The question addressed here is what strain along [100] under uniaxial stress gives ZrTiCN (P4/mmm) a minimum optical phonon frequency of 241.7 cm⁻¹, within 1.0 cm⁻¹. It is answered by a sequence of PBEsol calculations in Quantum ESPRESSO 7.5. Calculations are available only at the following settings: -1.5, 0, +1.5 and +3 %.

At +1.5 %, the initial calculation yields 229.3 cm⁻¹.

As the result falls short of the target and the direction of change is not yet known, a further run follows at +3 %, giving 220.2 cm⁻¹.

A straight line through the last two runs reaches the target at about −0.5 %. The nearest available setting is 0 %, which gives 237.6 cm⁻¹.

Since the value approached the target without reaching it, the next setting, −1.5 %, lies further in the same direction. The result is 242.4 cm⁻¹.

This value meets the target of 241.7 cm⁻¹ within the tolerance, which concludes the search.

If the runs are interpolated, a value of precisely 241.7 cm⁻¹ corresponds to a setting of approximately −1.28 %.